The task is to find the strain along [110] under uniaxial stress at which Sc4InN5 (I4/mmm) has a volume per atom of 11.662 Å³, to within 0.010 Å³. Calculations with PET-OMat-S+D3(BJ), performed in UPET, provide the answer. Runs are available at 0, +1, +2 and +3 % and at no other settings.

Starting at 0 %, the value comes out as 11.538 Å³.

Because the current value is too low and stretching a crystal usually gives it more volume, the setting is moved accordingly. The run at +1 % gives 11.601 Å³.

The last two runs suggest, by a linear estimate, a setting of about +2.0 %. The closest one available is +2 %, and it yields 11.667 Å³.

This result lies within the tolerance of the target, and the search ends here.